We search 14 crystals of space group P-4m2 for a density of 10.749 g/cm³, allowing a tolerance of 0.200 g/cm³. Each candidate is treated individually with MACE at the MACE-MPA-0 level. Known values of mean atomic mass for the candidates are given below.

| candidate | mean atomic mass (u) |
|---|---|
| Ti2Pt2SnPb | 135.30 |
| ZrHfSe4 | 97.60 |
| TiFe2Co2Ni7 | 57.36 |
| Zr2NbSiO8 | 35.95 |
| V3Fe3Co2 | 54.78 |
| CdCoTe2 | 106.64 |
| Hg2SeS | 128.05 |
| Ti3VO8 | 26.88 |
| VFeNi3Pd3 | 75.27 |
| Y2Pt2GeSn | 126.55 |
| ZrTiSe4 | 75.83 |
| HfGeSn2O8 | 51.38 |
| InSbO4 | 50.10 |
| Ca2FeMoBi4 | 133.48 |

Among crystals of space group P-4m2, previous calculations indicate that a higher mean atomic mass generally accompanies a higher density, and the selection is made accordingly. For the first candidate, HfGeSn2O8, the calculation yields 3.080 g/cm³. The result being too low, the search proceeds to Ti2Pt2SnPb, whose mean atomic mass of 135.30 u is higher. It returns 10.860 g/cm³. With this result, the desired crystal has been found after two runs in total.